Which of 12 films that contain aluminium has a band gap of 1.08 eV, within 0.08 eV? The band gap is calculated for one candidate at a time, with PBEsol in Quantum ESPRESSO.

For each candidate, the mean nearest-neighbour distance was calculated earlier. These values appear below.

```
candidate         crystal structure                   film  mean nearest-neighbour distance (Å)
LiAlO2(11-20)                  R-3m                  5.6 Å                                1.846
Al2In2BAs5(010)                  Cm                  7.9 Å                                2.329
Al2GaP3(010)                   Imm2                 17.4 Å                                2.350
AlInCu2O4(10-10)              P-3m1                  5.3 Å                                1.868
Sc4AlN5(110)                   I4/m                  9.8 Å                                2.086
Ti2NbAl3(10-10)               P-3m1                  3.9 Å                                2.669
AlCuO2(11-20)              P6_3/mmc                  5.7 Å                                1.809
AlBN2(010)                       Cm                  8.2 Å                                1.566
ScAlN2(110)                  P4/mmm                  4.3 Å                                2.041
Al2SbN(110)                       –  9 Å, N at the surface                                2.155
AlInO3(11-20)                   R3c                 10.3 Å                                1.912
Al2CoCu(100)                 Pmn2_1                  8.2 Å                                2.413
```

Earlier results for films that contain aluminium suggest a rule. A larger mean nearest-neighbour distance mostly comes with a smaller band gap. Candidates were chosen with this in mind. The search starts with AlCuO2(11-20). The result is 1.59 eV. The result is too high. The next crystal, AlInO3(11-20), has a larger mean nearest-neighbour distance of 1.912 Å. It yields 1.87 eV. For AlInO3(11-20), the value went the wrong way. So the mean nearest-neighbour distance alone does not decide the result. The search goes on. Since the result is above target, Al2SbN(110) is chosen for its larger mean nearest-neighbour distance of 2.155 Å. It gives 0.00 eV. The last two results define a straight line. It reaches the target near a mean nearest-neighbour distance of 2.015 Å. ScAlN2(110), with 2.041 Å, is closest. It yields 1.08 eV. This crystal is therefore the one sought.